At which biaxial strain in the (0001) plane does Sr3GeS (P3m1) attain a density of 3.484 g/cm³ within 0.005 g/cm³? I address this question with SevenNet-l3i5 in SevenNet. Calculations were feasible at 0, +1, +2 and +3 % and at no other setting.

A first calculation at +1 % results in 3.520 g/cm³.

At this point my result was too high. It is known that stretching a crystal usually lowers its density, so the next setting I chose was +2 %, and it yielded 3.482 g/cm³. This is close enough to 3.484 g/cm³ to meet the tolerance, and I stopped there.